### Searching crystals that contain caesium for a given band gap

Among 11 crystals that contain caesium, I looked for one with a band gap of 2.209 eV, give or take 0.200 eV. Each candidate was calculated separately with HSE06@PBE in GPAW 26.7.0. Before these calculations, the structures had been relaxed with PBEsol, which is another method.

Here are the candidates with their known mean atomic mass:

| candidate | structure | mean atomic mass (u) |
|---|---|---|
| Cs2PtS2 | Immm | 105.00 |
| Cs2LiBiBr6 | P4/mmm | 96.12 |
| CsSrBr3 | Cm | 92.05 |
| CsRbO2 | Pmmn | 62.59 |
| Cs2Sr2Br3Cl3 | P-4m2 | 78.71 |
| Cs2O | R-3m | 93.94 |
| CsSrF3 | R-3c | 55.50 |
| CsGaF4 | I-4m2 | 46.44 |
| Cs2NaLaBr5Cl | I4mm | 86.27 |
| Cs2GeF6 | P-3m1 | 50.27 |
| CsRbPt3S4 | Fmm2 | 103.54 |

Among crystals that contain caesium, the earlier data show mean atomic mass and band gap mostly moving in opposite directions: a higher mean atomic mass usually means a smaller band gap. The choice of candidates follows that.

1. The first calculation is for CsSrBr3. It gives 5.411 eV.
2. Too high. Moving to a higher mean atomic mass, the next candidate is Cs2PtS2 (105.00 u), which gives 2.313 eV.

It's within the tolerance, so this is the one. Total: two runs.